A hunt through crystals that contain platinum for a given longitudinal speed of sound

Candidate by candidate, PBE calculations in VASP 6.6.1 test 15 crystals that contain platinum for a longitudinal speed of sound within 0.060 km/s of 4.942 km/s.

Each candidate's mean nearest-neighbour distance comes from earlier calculations and appears in the table below.

```
candidate     structure  mean nearest-neighbour distance (Å)
NiPtW2             Pmmm                               2.6278
Fe2Ni9Pt          P-3m1                               2.4938
Co2PdPt            Pmmm                               2.6505
CaPt2       cubic Laves                               2.8833
InPt2       cubic Laves                               2.8545
Pt2Os              Immm                               2.7258
MnPtAs     half-Heusler                               2.6021
CoPtSi     half-Heusler                               2.4230
AuPt               R-3m                               2.8481
TiPtGe     half-Heusler                               2.5929
InPt3        Cu3Au type                               2.8628
PtW                Pmma                               2.7616
PtSb          NiAs type                               2.7871
Ga2Pt      antifluorite                               2.6022
ScPt          CsCl type                               2.8632
```

Among crystals that contain platinum, a larger mean nearest-neighbour distance mostly goes with a lower longitudinal speed of sound, according to earlier results. The search uses this to pick its next candidate.

1. We begin with CaPt2, which gives 4.126 km/s.
2. To raise the value, we try Pt2Os, with a mean nearest-neighbour distance of 2.7258 Å, which is smaller. It returns 4.710 km/s.
3. On a straight line, the target sits at a mean nearest-neighbour distance around 2.6632 Å. We pick Co2PdPt, whose mean nearest-neighbour distance of 2.6505 Å comes closest, and obtain 4.979 km/s.

That matches the target of 4.942 km/s, and the search ends after three runs.